## Identification of a crystal with a given minimum direct gap from among crystals of space group Cmcm

Among 9 crystals of space group Cmcm, one is sought whose minimum direct gap equals 5.369 eV within 0.200 eV. The candidates are calculated one after the other with LAK in VASP. The geometries used here come from a relaxation carried out beforehand with r2SCAN. The table below lists the mean atomic mass of each candidate, which is already known.

| candidate | mean atomic mass (u) |
|---|---|
| MgHf2O5 | 57.7 |
| MgSO4 | 20.1 |
| ZrAl2O5 | 28.1 |
| NaSbO3 | 38.5 |
| AgC2N3 | 29.0 |
| CuAgS | 67.8 |
| TlPbI3 | 158.5 |
| NaNbO3 | 32.8 |
| CaSO4 | 22.7 |

Among crystals of space group Cmcm, the minimum direct gap has in earlier results mostly fallen as the mean atomic mass rises, and the search is guided accordingly.

The first crystal calculated is CuAgS, with a result of 0.614 eV. To raise the result, the search moves to a lower mean atomic mass: CaSO4, with 22.7 u, gives 7.353 eV. A straight line through the last two results puts the target at a mean atomic mass of about 36.0 u. Of the crystals left, NaSbO3 comes nearest, with 38.5 u. It gives 1.903 eV. The last two results, joined by a straight line, point to a mean atomic mass of about 28.5 u. The nearest candidate left is ZrAl2O5 (28.1 u), which gives 5.546 eV. This lies within the tolerance, and the crystal is accordingly the one sought.